### Selecting one of the films with (11-20) faces by its ionisation energy

This search goes through 9 films with (11-20) faces to find an ionisation energy of 5.11 eV within 0.04 eV. The calculations use PBEsol in GPAW, one candidate at a time. For each candidate, the band gap has been calculated before. These values are summarised in the table that follows.

| candidate | crystal structure | film | band gap (eV) |
|---|---|---|---|
| Hg2SeS(11-20) | P3m1 | 8.5 Å | 0.89 |
| SnPb2Se3(11-20) | P-3m1 | 8.6 Å | 0.71 |
| AlIn2SbAs2(11-20) | P3m1 | 8.6 Å | 0.88 |
| AlInAs2(11-20) | P3m1 | 12.4 Å | 1.06 |
| NaNbO3(11-20) | R3c | 5.5 Å | 3.32 |
| ZnCdHgTe3(11-20) | P3m1 | 4.5 Å | 1.83 |
| Li2Ga2S3O(11-20) | – | 8 Å, O at the surface | 2.20 |
| CuAgBrCl(11-20) | P3m1 | 4.0 Å | 1.48 |
| BaMgC2O6(11-20) | R-3m | 10.1 Å | 3.84 |

For films with (11-20) faces, earlier results link the band gap to the ionisation energy. Those with a larger band gap mostly have a higher ionisation energy. The search makes use of this trend.

The first candidate is NaNbO3(11-20), with an ionisation energy of 5.82 eV. Too high a result calls for a smaller band gap. The candidate ZnCdHgTe3(11-20), at 1.83 eV, gives 5.25 eV. A linear estimate gives a band gap of about 1.46 eV. Among the remaining candidates, CuAgBrCl(11-20) comes closest at 1.48 eV. It gives 5.12 eV. This crystal is the one that was sought. Its value matches the target of 5.11 eV within the tolerance.